**Matching a target density in GeSb2Te3Se (Imm2) through the pressure**

To find the pressure at which the density of GeSb2Te3Se (Imm2) comes to 6.319 g/cm³ (within 0.020 g/cm³), I ran PBEsol calculations in VASP 6.6.1. Keep in mind that calculations could only be done for 0, 1, 2 and 3 GPa.

The first run, at 0 GPa, gives 6.139 g/cm³. The value so far is too low. Since pressure raises the density, the next setting to try is 2 GPa, which gave 6.473 g/cm³. Drawing a straight line through the last two points puts the target near 1.1 GPa. At 1 GPa, the closest setting available, the result is 6.323 g/cm³. Close enough: the result is within tolerance, and three runs were needed in total.

Below is each run mentioned above, listed in the order it was made.

<table>
<tr><th>pressure (GPa)</th><th>density (g/cm³)</th></tr>
<tr><td>0</td><td>6.139</td></tr>
<tr><td>2</td><td>6.473</td></tr>
<tr><td>1</td><td>6.323</td></tr>
</table>